We seek a crystal with an effective hole mass of 1.667 mₑ, within 0.060 mₑ, among 12 crystals that contain zinc. Each candidate is calculated in turn with PBE+D3(BJ), using VASP 6.6.1. Before these calculations, all structures had been relaxed with PBEsol. For each candidate, earlier calculations provide the band gap. They are summarised below.

| candidate | structure | band gap (eV) |
|---|---|---|
| Zn5Se4S | R3m | 1.4 |
| ZnCdTeSe | Pmm2 | 0.7 |
| Zn3Hg2SeS4 | R3m | 0.6 |
| Zn5CdSe2S4 | Cm | 1.5 |
| MgZn2CdS4 | P3m1 | 1.9 |
| Zn4TeSeS2 | P3m1 | 0.4 |
| MgZnO2 | Cm | 2.0 |
| Mg3Zn2CdO6 | P3m1 | 1.6 |
| MgZn3TeS3 | P3m1 | 0.4 |
| ZnHgS2O8 | Pm | 2.3 |
| Zn4Te3S | Cc | 1.0 |
| ZnHgSe2O8 | Pm | 1.5 |

Earlier work on crystals that contain zinc links the band gap to the effective hole mass. Where the band gap is larger, the effective hole mass is mostly larger as well. This guides the selection.

For the first candidate, Zn4Te3S, the effective hole mass is 0.248 mₑ. Since the result is too low, a candidate with a larger band gap is chosen. ZnHgS2O8 has a band gap of 2.3 eV and gives 1.652 mₑ. This crystal is therefore the one sought, and the search ends.